Here the candidates are 10 films with (11-20) faces, and the target is a maximum atomic spin moment of 1.3 μB within 0.1 μB. We compute it with PBEsol in GPAW 26.7.0 for one crystal at a time.

The mean nearest-neighbour distance of every candidate is already known from previous calculations. The values are collected here:

```
candidate         crystal structure                    film  mean nearest-neighbour distance (Å)
MnHgTe2(11-20)                  R3m                   4.5 Å                               2.6635
CoRh(11-20)                    R-3m                   7.8 Å                               2.4579
Mn2Al3B10(11-20)                  –  8 Å, Mn at the surface                               1.8942
AlCo(11-20)                    R-3m                   9.4 Å                               2.4273
NaCrS2(11-20)                 P-3m1                   5.3 Å                               2.3572
Al2CoCu3(11-20)                R-3m                   5.8 Å                               2.3343
MnCdTeSe(11-20)                 R3m                   6.5 Å                               2.5561
CoCu(11-20)                    R-3m                   7.4 Å                               2.3779
KCrS2(11-20)                   R-3m                   5.4 Å                               2.4691
NiCu(11-20)                    R-3m                   6.2 Å                               2.3939
```

For films with (11-20) faces, earlier results suggest a simple rule: a larger mean nearest-neighbour distance usually means a larger maximum atomic spin moment. We let this rule steer the search.

1. The first candidate is KCrS2(11-20), and its maximum atomic spin moment comes out as 2.8 μB.
2. That is too high, so the next candidate has a smaller mean nearest-neighbour distance: Al2CoCu3(11-20), with 2.3343 Å. It gives 1.2 μB.

The search ends here, since this is the crystal we wanted.